This section determines the biaxial strain in the (001) plane at which the density of Al2O3 (C2/m) reaches 3.96 g/cm³, within 0.01 g/cm³. The question is answered by calculations with rigid-ion Morse in LAMMPS. The set of permitted settings comprises -4.5, -3, -1.5 and 0 % and nothing beyond these.

An initial calculation at 0 % yields 3.79 g/cm³. It is known that stretching a crystal usually lowers its density. As the value at this stage is too low, the search proceeds to -3 %, which gives 3.92 g/cm³. A straight line through the last two runs reaches the target at about -3.9 %. The nearest available setting is -4.5 %, which gives 3.96 g/cm³. The value falls within the accepted tolerance, which brings the search to an end after three runs.